## Finding the biaxial strain in the (0001) plane that gives GaSe (P6_3/mmc) a chosen volume per atom

Using r2SCAN+D3(BJ) in GPAW, I searched for the biaxial strain in the (0001) plane at which GaSe (P6_3/mmc) has a volume per atom of 25.097 Å³, within 0.040 Å³. I can only run the calculation at the following settings: 0, +0.8, +1.6 and +2.4 %.

The first run, at 0 %, gives 24.530 Å³. The current value is too low. From physics, stretching a crystal usually gives it more volume. The next setting is therefore +0.8 %, and there the value is 24.814 Å³. A straight line through the last two runs reaches the target at about +1.60 %. The nearest setting available is +1.6 %, which gives 25.095 Å³. This is within the tolerance, so I ended the search here.